# Selection of a crystal with a chosen formation energy from crystals of four elements

The search concerns 11 crystals of four elements. The aim is to find one with a formation energy of −2.61 eV/atom ± 0.10 eV/atom, calculating the candidates one at a time with r2SCAN in GPAW 26.7.0.

Known values of mean atomic mass for the candidates are listed below.

| candidate | mean atomic mass (u) |
|---|---|
| Ba3BPO7 (P6_3mc) | 47.15 |
| Cu7Ag4AuSn4 (P-43m) | 96.76 |
| ZrNb5CN5 (P3m1) | 53.15 |
| Ba2SnPbS4 (P2_1) | 91.10 |
| AgHgAsS3 (Cc) | 79.93 |
| Cs4Ni3HgF12 (R-3m) | 56.81 |
| ZrTiPb2O6 (I4mm) | 64.95 |
| MgZnCdO3 (P2_1/m) | 41.68 |
| HfSi2SnO8 (Cm) | 40.11 |
| In3Ni2Cu3Pd4 (P3m1) | 89.85 |
| LaYSc2O6 (R32) | 41.37 |

In earlier results for crystals of four elements, the mean atomic mass and the formation energy mostly rise together: a higher mean atomic mass comes with a higher formation energy. The search uses this.

The first candidate is MgZnCdO3. Its formation energy comes out as −1.85 eV/atom. The result exceeds the target. The next candidate should have a lower mean atomic mass, and HfSi2SnO8, at 40.11 u, is chosen. It yields −2.66 eV/atom. The target is reached with HfSi2SnO8, at −2.66 eV/atom, after two runs.